## Searching crystals that contain bismuth for a target formation energy

Using MACE-MPA-0 in MACE 0.3.16, the formation energy is calculated candidate by candidate until one of the 11 crystals that contain bismuth comes within 0.090 eV/atom of −2.486 eV/atom.

For each candidate, the volume per atom is already known from earlier calculations:

```
candidate,structure,volume per atom (Å³)
Ti2Bi2O7,Fd-3m,12.75
Pd3Rh3Bi5Sb,Cm,21.95
KLaNbBiO6,F-43m,15.73
NaTi2BiO6,P4/mmm,11.89
BiSbS2O2,Cmmm,19.67
Sr2TiBiO6,P4/mmm,14.44
BaNaCeBiO6,F-43m,16.37
Sr2RuBiO6,P4/mmm,14.82
Sn2Pb4Bi2O13,Imm2,15.77
Ba4BiPS,I4mm,41.80
PtBiTe,P2_13,25.90
```

The choice of candidates follows a pattern seen in earlier results for crystals that contain bismuth: a larger volume per atom mostly comes with a higher formation energy.

A first calculation for Sn2Pb4Bi2O13 yields a formation energy of −1.369 eV/atom. With the result too high, NaTi2BiO6 follows, having a smaller volume per atom of 11.89 Å³. It gives −2.525 eV/atom. This crystal is the one that was looked for, found after two runs.